The biaxial strain in the (001) plane at which Zr2HfN3 (P2/m) reaches a given density

At which biaxial strain in the (001) plane does the density of Zr2HfN3 (P2/m) reach 9.44 g/cm³, within 0.02 g/cm³? Calculations with r2SCAN in the unnamed code answer this. We are restricted to the settings -1.5, -0.75, 0, +0.75 and +1.5 %, since these are the only ones for which calculations can be run.

We begin at -1.5 % and obtain 9.53 g/cm³. It helps here to recall that stretching a crystal usually lowers its density. The value obtained so far is too high, so the next run uses 0 %, on the side this indicates, and yields 9.37 g/cm³. A straight line through the last two runs reaches the target at about -0.66 %. The nearest setting available is -0.75 %, which gives 9.45 g/cm³. That is within the tolerance, and the search stops here.